One of 14 crystals that contain magnesium is to be identified whose formation energy comes to -1.707 eV/atom, within 0.090 eV/atom. The candidates are calculated in turn with PBE in VASP.

From earlier calculations, the volume per atom of the candidates is as follows.

| candidate | structure | volume per atom (Å³) |
|---|---|---|
| MgSn4Te2Se3 | Cm | 28.94 |
| Mg3ZnSi2Sn2N8 | C2 | 12.38 |
| MgBi2O6 | P4_2/mnm | 13.31 |
| Mg3Al9FeSi5 | P-62m | 16.64 |
| Mg4NiCu | P6_222 | 17.62 |
| MgTi2Hg3Se8 | C2 | 28.88 |
| Mg4SO3 | Pm-3m | 11.96 |
| MgNi2O4 | spinel | 10.17 |
| MgMn2Te3 | P-3m1 | 24.92 |
| MgZn4O5 | Cm | 12.34 |
| Mg4SiGeO8 | P3m1 | 11.06 |
| Mg2PdPt | C2/m | 16.62 |
| Mg2SiO4 | I4/mmm | 9.37 |
| MgIn4CdTe8 | F-43m | 34.26 |

For crystals that contain magnesium, previous calculations indicate that the formation energy is mostly higher where the volume per atom is larger. The candidates are selected on this basis.

The first calculation, for Mg4SO3, yields a formation energy of -2.083 eV/atom. This is too low, so a crystal with a larger volume per atom is taken next: Mg2PdPt, with a volume per atom of 16.62 Å³. It gives -0.554 eV/atom. By a linear estimate, the target corresponds to a volume per atom of about 13.11 Å³. The candidate nearest to this, MgBi2O6 at 13.31 Å³, yields -1.259 eV/atom. Being above the target, the result points to a crystal with a smaller volume per atom. For MgZn4O5, with 12.34 Å³, the calculation gives -1.676 eV/atom. The crystal sought has thereby been found, after four runs in total.